The lattice parameter a of ZrWS4 (P2/m) depends on the pressure. The aim is a value of 5.77 Å, within 0.01 Å. The runs use rev-vdW-DF2 in VASP 6.6.1. Calculations are available only at 0, 0.5, 1 and 1.5 GPa.

At 0 GPa, the first run gives 5.82 Å.

A result that is too high calls for a change of setting. The change is chosen because pressure usually shortens the lattice parameters. 1 GPa is taken next. It yields 5.74 Å.

A linear estimate from the last two runs puts the target near 0.63 GPa. The closest setting that can be used is 0.5 GPa. The run there gives 5.77 Å.

The result matches the target of 5.77 Å within the tolerance. No further run is needed.